Aim of this experiment: find the biaxial strain in the (0001) plane that brings the volume per atom of ZrHf4C5 (R-3m) to 12.30 Å³ (tolerance 0.02 Å³). Method: PBEsol, as implemented in VASP. Each run must use one of the settings -2.25, -1.5, -0.75 and 0 %. Other settings are not available.

We start at -1.5 % and obtain 12.05 Å³.
Known from physics: stretching a crystal usually gives it more volume. With the current value too low, the search moves to -0.75 % and obtains 12.18 Å³.
Drawing a straight line through the last two results, we expect the target near -0.06 %. The closest setting we can use is 0 %. It gives 12.31 Å³.
With this, the target of 12.30 Å³ is met within the tolerance, and the search stops.